What strain along [11-20] under uniaxial stress gives MnFe2Ni9 (P-3m1) a volume per atom of 11.03 Å³, within 0.01 Å³? PET-OMat-S calculations in UPET provide the answer. The choice is limited to -1.5, 0, +1.5 and +3 %, since runs are possible only there.

The search starts at +1.5 %, which gives 11.18 Å³. The value so far is too high. Since stretching a crystal usually gives it more volume, the next setting is -1.5 %, which gives 11.03 Å³. This meets the target: at -1.5 % the value is 11.03 Å³, found after two runs.